**SiTe2 (Ibam): solving for the biaxial strain in the (001) plane at a wanted band gap**

Question: at what biaxial strain in the (001) plane does the band gap of SiTe2 (Ibam) reach 0.247 eV, within 0.010 eV? I answered this with r2SCAN+D3(BJ) calculations in GPAW. There are no runs outside -1.5, -0.75, 0, +0.75 and +1.5 %, so intermediate settings cannot be checked.

Starting at +0.75 % gives 0.429 eV. That is too high, and one run does not show which direction helps, so I ran +1.5 % as well: 0.473 eV.

From a linear estimate the target lies at about -2.35 %, so next is -1.5 %, the closest available. It gives 0.245 eV. That is within the tolerance of the target, so the search stops here after three runs.